This entry records a search for the pressure at which ReMoTeSe3 (P3m1) attains a volume per atom of 21.453 Å³ to within 0.200 Å³, using rev-vdW-DF2 in VASP. Calculations for this entry are available only at 0, 1.5, 3 and 6 GPa.

The first run, at 0 GPa, gives 21.808 Å³.
So far the result is too high. It is known that pressure lowers the volume per atom, so 1.5 GPa is the natural next step, and it gives 20.999 Å³.
The search ends without a setting inside the tolerance. The target of 21.453 Å³ lies between the results for 0 GPa and 1.5 GPa, which are neighbours among the available settings, but both miss it. The closest is 0 GPa, with 21.808 Å³. Interpolating linearly between them places the target at roughly 0.7 GPa.